Finding the right pressure for a target band gap in H10C15O2 (P-1)

Using G0W0@r2SCAN in VASP, I looked for the pressure at which the band gap of H10C15O2 (P-1) equals 3.48 eV to within 0.02 eV. I used crystal structures that had already been relaxed with r2SCAN+D3(BJ). Only the following settings could be computed: 0, 0.5, 1 and 2 GPa.

The first calculation, at 2 GPa, comes out at 3.22 eV. Because I had started at an extreme setting and fallen short, there was only one direction left to go. I moved to 0.5 GPa and obtained 3.49 eV. That result lies within the tolerance, so two runs were all it took. An interpolation between the runs suggests that exactly 3.48 eV is reached near 0.556 GPa.